The task was to identify which of 11 crystals that contain copper has a formation energy of -0.53 eV/atom within 0.07 eV/atom. The formation energy was computed successively for individual candidates with optB88-vdW in SIESTA. The mean atomic mass of each candidate is already known and is listed below.

| candidate | structure | mean atomic mass (u) |
|---|---|---|
| TiCu2Mo | P4mm | 67.7 |
| InCuCl4 | C2/m | 53.4 |
| InCu3O2 | Pmma | 56.2 |
| Cu2HgSiO4 | Pmn2_1 | 52.5 |
| Mg2ScCuS4 | I-42m | 35.7 |
| CaCu2O3 | Pmmn | 35.9 |
| CuScO2 | P6_3/mmc | 35.1 |
| InCoCu | P3m1 | 79.1 |
| InCu7O4 | C2/m | 52.0 |
| CuAg3 | P6_3/mmc | 96.8 |
| Mg2InCuS4 | I-42m | 44.4 |

Among crystals that contain copper, a higher mean atomic mass has mostly been found together with a higher formation energy in earlier results, and the selection of candidates was guided accordingly.

For InCuCl4, the first candidate, the calculation yields -1.06 eV/atom. The value lies below the target. The next candidate, TiCu2Mo, has a higher mean atomic mass of 67.7 u and gives 0.09 eV/atom. A straight line through the two most recent results meets the target at a mean atomic mass near 60.0 u. The nearest remaining candidate, InCu3O2 with 56.2 u, gives -0.50 eV/atom. The result lies within the tolerance, and this crystal is therefore the one sought.